Finding the biaxial strain in the (001) plane that gives W2MoSi3Ge3 (Cm) a target density

The density of W2MoSi3Ge3 (Cm) should come to 9.546 g/cm³, within 0.020 g/cm³. I search over the biaxial strain in the (001) plane, with PBE in VASP 6.6.1. Only -1.5, -0.75, 0, +0.75 and +1.5 % can be computed, so I stay with those.

I begin with −0.75 % and get 9.838 g/cm³. So far the result is too high. I know that stretching a crystal usually lowers its density. That points to +0.75 %, and there I got 9.602 g/cm³. Right way, too small a step. I try +1.5 %, which gives 9.485 g/cm³. The search ends without a match. +0.75 % and +1.5 % are neighbouring settings whose results bracket 9.546 g/cm³, yet both miss the tolerance. I keep +0.75 % as the closest, at 9.602 g/cm³. Interpolating linearly, 9.546 g/cm³ would be reached at about +1.11 %.